We sought the strain along [010] under uniaxial stress at which the density of NiPtSiGe (P2_1/m) reached 10.37 g/cm³ to within 0.01 g/cm³, using r2SCAN calculations in the unnamed plane-wave code. The available runs covered -1.5, 0, +1.5 and +3 % and no other settings.

The search began at 0 %, with a result of 10.32 g/cm³. Because stretching a crystal usually lowers its density, and the value so far was too low, we moved to −1.5 %. It gave 10.37 g/cm³. It was within the tolerance, so the search stopped there.